# Search among crystals that contain gallium for a given band gap

Which of 9 crystals that contain gallium has a band gap of 2.558 eV, within 0.100 eV? We calculate the band gap for one candidate at a time with SCAN in VASP 6.6.1. Structure relaxation was done with PBE prior to the calculations listed here.

Candidates and their known mean atomic mass:

```
candidate          mean atomic mass (u)
Al5Ga3Au4 (P-42m)                    94
Al2GaInO6 (Cm)                       33
Li3Ga (Fm-3m)                        23
GaInSbAs (R3m)                       95
YSc2GaN4 (R3m)                       38
LaGa2BiO6 (R32)                      58
Al3GaO6 (R-3)                        25
Ga3Ag3Sn2 (Pmm2)                     96
GaIn3N4 (P6_3mc)                     59
```

For crystals that contain gallium, earlier results link the two properties. Those with a higher mean atomic mass mostly have a smaller band gap. The next candidate is chosen on this basis. The search begins with GaInSbAs, which gives 0.000 eV. Below the target, so we move to a lower mean atomic mass. LaGa2BiO6 has 58 u and gives 2.574 eV. This is the crystal the search looked for.